The aim is to find the biaxial strain in the (0001) plane that brings the minimum direct gap of Ga4C3 (R-3m) to 1.048 eV, with a tolerance of 0.010 eV. Runs were done with PBEsol in the unnamed plane-wave code. The available settings are limited to -0.8, 0, +0.8 and +1.6 %.

Starting at +0.8 %, the result is 1.130 eV.

This is too high, and from one run the direction to go is not known, so a second run is made at +1.6 %. It gives 1.049 eV. The target of 1.048 eV is thus met within tolerance, and the search stops here.